# Screening crystals of space group R3 for a target volume per atom

Using GPAW with PBEsol, we calculate the volume per atom of 11 crystals of space group R3, one at a time, until one reaches 11.278 Å³ within 0.500 Å³. Each candidate's mean atomic mass is already available, as shown below.

| candidate | mean atomic mass (u) |
|---|---|
| LaYSc2O6 | 41.4 |
| ScAlSnPbO6 | 49.4 |
| FeCo3Si4 | 43.1 |
| Li2WSnTe6 | 108.2 |
| Ru4GeSn3 | 104.1 |
| Ru4Ge3Pb | 103.7 |
| Ti2MnSnO6 | 36.5 |
| NbCr2AlS6 | 41.6 |
| Ru2BiAsO6 | 58.2 |
| In8AsP7 | 75.6 |
| Sc3BiO6 | 44.0 |

For crystals of space group R3, earlier results suggest that the volume per atom is mostly larger where the mean atomic mass is higher, and the search follows this trend.

The first result, for Li2WSnTe6, is 28.937 Å³. To bring the value down, the search moves to a lower mean atomic mass and takes Ti2MnSnO6 (36.5 u), which gives 11.337 Å³. The search ends here, since this crystal is the one that matches 11.278 Å³.